This memo records a search among 9 crystals that contain zinc for an elastic constant C11 of 131.9 GPa within 5.0 GPa, calculating one candidate at a time with PBEsol+D3 in SIESTA.

Candidate formation energies from earlier calculations are tabulated below.

| candidate | formation energy (eV/atom) |
|---|---|
| Zn3Te2S (I-4m2) | −0.4028 |
| ZnO (zinc blende) | −1.5529 |
| ZnCd3SeS3 (R3m) | −0.7178 |
| ZnS (zinc blende) | −0.8052 |
| Mg2Zn3O5 (R3m) | −2.0234 |
| ZnSnSe2 (R3m) | −0.3443 |
| LiZnAs (half-Heusler) | −0.4763 |
| Zn4TeSe3 (P-43m) | −0.4567 |
| ZnSiN2 (R3m) | −0.8787 |

Guide for crystals that contain zinc: a higher formation energy mostly means a lower elastic constant C11, according to earlier results.

Starting with Mg2Zn3O5, the calculated elastic constant C11 is 216.1 GPa. Since the value exceeds the target, ZnO is chosen next for its higher formation energy of −1.5529 eV/atom. Result: 136.7 GPa. This crystal satisfies the requirement, so no further candidates are checked. Total: two runs.